**Matching a wanted bulk modulus among crystals of four elements**

Among 14 crystals of four elements, we look for one whose bulk modulus is 76.85 GPa, give or take 9.00 GPa, using r2SCAN in the unnamed plane-wave code to calculate one candidate after another.

The table shows the volume per atom for every candidate, taken from earlier calculations.

| candidate | structure | volume per atom (Å³) |
|---|---|---|
| Zr2HfTaN4 | P-6m2 | 11.524 |
| TaAgPtRu | F-43m | 15.724 |
| BaSrAsCl | P4/mmm | 33.019 |
| MgCd5SeS5 | P31m | 25.482 |
| Hf2TiC2N | P3m1 | 11.494 |
| GaIn3Sb2As2 | Fmm2 | 30.174 |
| BaSrSbCl | P4/mmm | 37.179 |
| Al3Ga2InAs6 | P31m | 23.668 |
| Zn4Hg2Te3Se3 | P3m1 | 27.776 |
| HfTa3Al2C2 | P3m1 | 14.738 |
| ZnAg2SnS4 | I-42m | 22.918 |
| Zn2Ge2Sb3P | C2 | 26.059 |
| Si6Ge2Sn3C | P3 | 21.608 |
| ScGaSi2O7 | C2 | 10.826 |

A pattern from earlier results for crystals of four elements helps here: those whose volume per atom is larger mostly have a bulk modulus that is lower.

The first candidate is GaIn3Sb2As2, with a bulk modulus of 51.79 GPa. The result lies below the target. We move to a crystal with a smaller volume per atom, Zn4Hg2Te3Se3 (27.776 Å³), and get 50.80 GPa. The value for Zn4Hg2Te3Se3 moves the wrong way, showing that more than volume per atom matters. The search carries on. Since the result is too low, the search turns to MgCd5SeS5, whose volume per atom is smaller at 25.482 Å³. Its result is 58.34 GPa. A straight line through the last two results puts the target at a volume per atom of about 19.850 Å³. Of the crystals left, Si6Ge2Sn3C comes nearest, at 21.608 Å³, and gives 82.32 GPa. This is the crystal the search was looking for, found after four runs.